Target maximum zone-centre phonon frequency without LO shift for Sr2PdO3 (Immm), varying the strain along [001] under uniaxial stress

Target: a maximum zone-centre phonon frequency without LO shift of 653.03 cm⁻¹ for Sr2PdO3 (Immm), within 0.80 cm⁻¹, to be reached by adjusting the strain along [001] under uniaxial stress. Runs use PBEsol in VASP 6.6.1. Calculations are available at -1, 0, +1 and +2 % and at no other settings.

First run at 0 % gives 647.89 cm⁻¹.

The result lies below the target, so a second run at +2 % is needed to find the direction. It gives 658.49 cm⁻¹.

Following a straight line through the last two runs, about +1.0 % should hit the target. At +1 %, the nearest setting available, the result is 653.25 cm⁻¹.

This is within the tolerance, so the search ends.